**Search over share of In replaced by Al for a chosen lattice parameter c of GaIn2As3 (Imm2)**

The question is at which share of In replaced by Al the lattice parameter c of GaIn2As3 (Imm2) reaches 5.974 Å, within 0.020 Å. This is answered by calculations with MACE-MPA-0 in MACE. The available settings are limited to 0, 25, 50, 75 and 100 %.

The initial run was done at 50 % and yields 5.875 Å. Too low a value is obtained. To find the direction, a further run was made at 100 %, with a result of 5.722 Å. A linear estimate from the last two runs puts the target at about 18 %. The closest setting available, 25 %, was used and gives 5.980 Å. That lies within the tolerance, and no further runs were needed.